Identification of a crystal with a target formation energy among crystals of space group R3m

The question to be answered is which of 12 crystals of space group R3m has a formation energy of -0.50 eV/atom, within 0.06 eV/atom. The formation energy is calculated for one candidate at a time with PBE in SIESTA 5.4.2. For each candidate, the mean nearest-neighbour distance has been calculated previously. These values are collected in the table.

| candidate | mean nearest-neighbour distance (Å) |
|---|---|
| Zn3HgTe4 | 2.7323 |
| Mg2Zn3O5 | 1.9985 |
| Ga3InP4 | 2.4175 |
| AlCdAuO4 | 2.0349 |
| Al5Sb2As2P | 2.5076 |
| ZnSiBi2 | 2.7384 |
| ZnSiSb2 | 2.6307 |
| FeAsO3 | 1.8875 |
| ZrTaCN | 2.2410 |
| ZnSiAs2 | 2.4029 |
| Al3Ga2As3P2 | 2.4409 |
| GaIn3Sb4 | 2.8121 |

For crystals of space group R3m, earlier results indicate that the formation energy is mostly higher where the mean nearest-neighbour distance is larger. This trend is used in choosing the next candidate.

FeAsO3 is calculated first. The result is -1.09 eV/atom.

As the result is too low, ZrTaCN is taken next, its mean nearest-neighbour distance of 2.2410 Å being larger. The calculation gives -1.26 eV/atom.

For ZrTaCN, the value departs from the target instead of approaching it, which shows that the mean nearest-neighbour distance is not the only factor. The search goes on. Since the result falls short of the target, the next candidate should have a larger mean nearest-neighbour distance. ZnSiSb2 is chosen (2.6307 Å), and 0.15 eV/atom is obtained.

If the last two results are joined by a straight line, the target corresponds to a mean nearest-neighbour distance of roughly 2.4511 Å. Among those not yet calculated, Al3Ga2As3P2 (2.4409 Å) is nearest, and the result is -0.48 eV/atom.

This crystal is therefore the one sought, and the search is ended.